The question here is at which biaxial strain in the (001) plane the volume per atom of BaAg2Se2 (I4/mmm) reaches 24.974 Å³, within 0.050 Å³. I answered it with SevenNet-0 calculations in SevenNet 0.13.0. I should say that runs are possible at -2, -1, 0, +1 and +2 % and at nothing in between.

I started at -1 %, which gave 25.198 Å³. Up to now the value is too high. It is known that stretching a crystal usually gives it more volume. Following that, the search moves on to -2 %, where the result is 24.949 Å³. This result is close enough to 24.974 Å³, so no further runs are needed. The search took two runs in total.